## Which of the crystals of three elements has the wanted elastic constant C12

This entry searches 11 crystals of three elements for one with an elastic constant C12 of 30.75 GPa, within 6.00 GPa. Candidates are calculated one by one with PET-MAD-S 1.6 in UPET 0.3.1. From earlier calculations, the candidates have the following values of mean nearest-neighbour distance.

| candidate | structure | mean nearest-neighbour distance (Å) |
|---|---|---|
| Mg2PbP2 | P-4m2 | 2.7060 |
| LaYSi | I4/mmm | 3.0804 |
| Ga5InP6 | P3m1 | 2.3696 |
| Ga2Pt6Ge | P-6 | 2.4912 |
| BaZrS3 | P6_3/mmc | 2.7402 |
| Zr2Mo3N5 | P-6m2 | 2.2035 |
| Ag3Pd3Sn2 | R3m | 2.7895 |
| GaInS3 | P6_3/mmc | 2.4618 |
| YCuS2 | I-42d | 2.4115 |
| ZrSiO4 | F-43m | 1.6721 |
| RbLiAu2 | P4/mmm | 2.9656 |

For crystals of three elements, earlier results indicate that the elastic constant C12 is mostly lower where the mean nearest-neighbour distance is larger. The search uses this to decide which candidate to try.

Starting with GaInS3 gives an elastic constant C12 of 81.57 GPa. This is too high. The next candidate is BaZrS3, whose mean nearest-neighbour distance is larger, at 2.7402 Å. It gives 30.51 GPa. This is the crystal searched for. The search ends.